Which of 9 crystals of space group R-3 has a minimum direct gap of 0.91 eV, within 0.10 eV? We calculate minimum direct gap for one candidate at a time, at the r2SCAN level with VASP.

Below, the candidates are listed with their known mean atomic mass.

| candidate | mean atomic mass (u) |
|---|---|
| Te | 127.6 |
| CaCdC2O6 | 27.3 |
| Ba2LaSbO6 | 63.1 |
| Y3AlO6 | 39.0 |
| HfTeH2O6 | 40.4 |
| KAsF6 | 28.5 |
| Lu4Ti3O12 | 54.5 |
| CsAuC2N2 | 63.7 |
| Ag2WSnO6 | 61.4 |

Guided by earlier results for crystals of space group R-3, in which a higher mean atomic mass mostly accompanies a smaller minimum direct gap, the search picks candidates accordingly. First in line is Lu4Ti3O12, with a minimum direct gap of 3.13 eV. A higher mean atomic mass is needed, and CsAuC2N2 (63.7 u) is calculated next, returning 3.75 eV. This departure for CsAuC2N2 shows that mean atomic mass does not fully determine the outcome. We continue with the remaining candidates. Since the value is too high, Te is tried next, having a higher mean atomic mass of 127.6 u. It yields 0.92 eV. Matching the target of 0.91 eV, this crystal is the one sought, found after three runs.